### Selecting from crystals that contain titanium by formation energy

This search looks through 14 crystals that contain titanium for a formation energy of -2.59 eV/atom, within 0.10 eV/atom. I ran PBEsol calculations in VASP 6.6.1 for one candidate after another. From earlier calculations I already have the volume per atom for every candidate, as shown in the following table.

```
candidate          structure  volume per atom (Å³)
Zr4TiO10              I4/mmm                  10.5
LiTiV2O6                  Cm                  10.3
Ti3AlCu4               Im-3m                  13.7
TiMo3                   R-3m                  15.3
ZrTi3N2                 Amm2                  13.0
TiTaSi2                 Immm                  14.8
Zr2TiN3                 P2/m                  11.1
HfTi2TaSi4                Pm                  15.1
TiWC                    P3m1                  12.3
TiBiO3      cubic perovskite                  12.1
TiTaGe2                 Cmmm                  16.0
ZrHf2TiN4             I4/mmm                  11.0
KLaTiBiO6              F-43m                  13.7
TiTaCo9Mo               P4mm                  11.2
```

To choose among the candidates, I rely on earlier results for crystals that contain titanium, which show that those with a larger volume per atom mostly have a higher formation energy.

I started with TiTaCo9Mo and obtained -0.22 eV/atom. Since the value exceeds the target, I took LiTiV2O6, whose volume per atom is smaller at 10.3 Å³. The result was -2.57 eV/atom. With this result inside the tolerance, I have found the crystal, after two runs.